This entry finds the share of Tl replaced by Sn at which the density of states near the Fermi level of Hf4Tl3 (P6/mmm) reaches 0.62 states/eV per atom, within 0.01 states/eV per atom. Calculations with LDA in Quantum ESPRESSO 7.5 supply each value. The calculations use crystal structures relaxed beforehand with another method, PBEsol. Runs are possible at 0, 33.3, 66.7 and 100 % only.

The initial setting is 33.3 %, and the result is 0.44 states/eV per atom.
That falls short of the target. To learn which way to go, a second run at 66.7 % follows and returns 0.54 states/eV per atom.
The last two runs, joined by a straight line, point to about 93 %. The search takes 100 %, the nearest available, and obtains 0.62 states/eV per atom.
This meets the target of 0.62 states/eV per atom within the tolerance, so no further run follows.